Using PBEsol in the unnamed plane-wave code, we search for the share of P replaced by Sb at which GaP (zinc blende) has a lattice parameter a of 5.7556 Å, to within 0.0300 Å. Calculations are available only at 0, 12.5, 50, 87.5 and 100 %.

The first run, at 0 %, gives 5.4385 Å.

Because the first run, at the end of the range, produced a value below the target, the search continued on the only side left. The run at 12.5 % gave 5.5249 Å.

From the last two runs, a linear estimate puts the target at about 46 %. The closest available setting is 50 %, which gives 5.7734 Å.

The target of 5.7556 Å is thus met within the tolerance, and the search stops here.

In order of execution, the runs are as follows.

| share replaced (%) | a (Å) |
|---|---|
| 0 | 5.4385 |
| 12.5 | 5.5249 |
| 50 | 5.7734 |